Picking a crystal by transverse speed of sound from crystals that contain aluminium

Among 13 crystals that contain aluminium, I want the one whose transverse speed of sound comes to 3.050 km/s within 0.090 km/s. The transverse speed of sound is calculated with SevenNet-l3i5+D3(BJ) in SevenNet 0.13.0, candidate by candidate.

The mean atomic mass is already known for every candidate:

| candidate | structure | mean atomic mass (u) |
|---|---|---|
| GaAlN2 | P3m1 | 31.2 |
| Mg4Al6SO12 | I-43m | 21.0 |
| GaAlP2 | P3m1 | 39.7 |
| AlCuNCl | P3m1 | 35.0 |
| YAl2Ga2InN6 | C2 | 40.1 |
| Al4As3P | P3m1 | 45.5 |
| AlInCu2Te4 | I-4 | 97.4 |
| Al5GaIn2Sb4As4 | P1 | 76.3 |
| GaAlAs2 | P3m1 | 61.6 |
| LaYScAlO6 | R3 | 39.6 |
| ScAlGa2S6 | R3 | 40.4 |
| Y2Al3GaIn2O12 | R3 | 37.5 |
| AlGa4As4P | Cm | 63.7 |

For crystals that contain aluminium, earlier results suggest that the transverse speed of sound is mostly lower where the mean atomic mass is higher. I pick candidates on that basis. The first crystal I calculate is LaYScAlO6, with a transverse speed of sound of 3.527 km/s. Since the value is too high, I pick Al4As3P, whose mean atomic mass is higher at 45.5 u. Result: 3.060 km/s. This is the crystal I was looking for, and the search ends after two runs.